To identify which of 11 crystals of space group Pm has a formation energy of -1.0664 eV/atom within 0.0300 eV/atom, we compute the formation energy of individual candidates sequentially with PBE+D3(BJ) in VASP. The candidates and their known mean atomic mass are listed as follows.

\begin{tabular}{lr}
\hline
candidate & mean atomic mass (u) \\
\hline
Zr4SeS7 & 56 \\
TaReMo2Te4S4 & 100 \\
ReWTe3Se & 139 \\
Al2In2Te3Se3 & 90 \\
TaMoS4 & 68 \\
GaIn3Se2S2 & 80 \\
Bi4Sb3AsTe6Se6 & 126 \\
Re3MoSe4S4 & 92 \\
PdPtTe2S2 & 103 \\
TaMo3Te3Se5 & 104 \\
TiW2MoTe3Se4S & 104 \\
\hline
\end{tabular}

For crystals of space group Pm, prior data suggest that the mean atomic mass and the formation energy rise together: a higher mean atomic mass mostly coincides with a higher formation energy. This relation is used to guide the search. For the first candidate, ReWTe3Se, the calculation yields -0.0902 eV/atom. The result being too high, the search proceeds to GaIn3Se2S2, whose mean atomic mass of 80 u is lower. It returns -0.5394 eV/atom. With the result too high, Zr4SeS7 is selected for its lower mean atomic mass (56 u). Its calculated value is -1.6151 eV/atom. A linear estimate from the two most recent results suggests a mean atomic mass of approximately 68 u. The nearest remaining candidate is TaMoS4, with 68 u, which yields -1.0819 eV/atom. With this result, the desired crystal has been found after four runs in total.